The aim is to find the strain along [001] under uniaxial stress at which the minimum direct gap of SiGe5N8 (Pm) equals 4.05 eV to within 0.01 eV. I use HSE06@PBE calculations carried out with GPAW. The geometries come from an earlier relaxation with PBEsol, not from the method used for the properties. Only the settings -0.75, 0, +0.75 and +1.5 % could be computed, so the answer has to be chosen from among them.

At 0 %, the first calculation yields 4.01 eV. The value lies below the target. With only one point I cannot tell the direction, so I try +1.5 % next and obtain 3.92 eV. A linear estimate from the last two points gives about -0.67 %. I therefore run at -0.75 %, the nearest available setting, and get 4.05 eV. This matches the target of 4.05 eV within the tolerance, so I stopped the search after three runs.